At which pressure does MgTi2O4 (spinel) attain a lattice parameter a of 8.50 Å, within a tolerance of 0.01 Å? Calculations with SevenNet-l3i5 in SevenNet 0.13.0 are used to answer this. Calculations are available only at the following settings: 0, 2.5, 5 and 10 GPa.

Starting at 0 GPa, the value obtained is 8.54 Å.

With the value too high, the relation that pressure usually shortens the lattice parameters determines the side on which to continue. The run at 2.5 GPa returns 8.50 Å. The deviation from 8.50 Å is within the tolerance. The search is therefore complete after two runs.